### What share of Al replaced by Ga gives MgAl2O4 (spinel) the bulk modulus we are after

To find the share of Al replaced by Ga at which MgAl2O4 (spinel) has a bulk modulus of 192.53 GPa (within 0.80 GPa), I did a series of SG4 runs with VASP. The set-up only allows runs at 0, 25, 50, 75 and 100 %, so I can't check any intermediate values.

A first calculation at 100 % came out at 175.87 GPa. The first run used a setting at one end of the range, and its result was too low. That leaves only the settings on one side, so I tried 75 % next, which gave 179.56 GPa. Since the value moved towards the target without reaching it, I carried on in the same direction to 50 %, which gave 184.15 GPa. Going by a straight line through the two most recent runs, the target should lie near 4 %. I used the nearest available setting, 0 %, which gave 192.35 GPa. That falls within the tolerance, so no further runs were needed.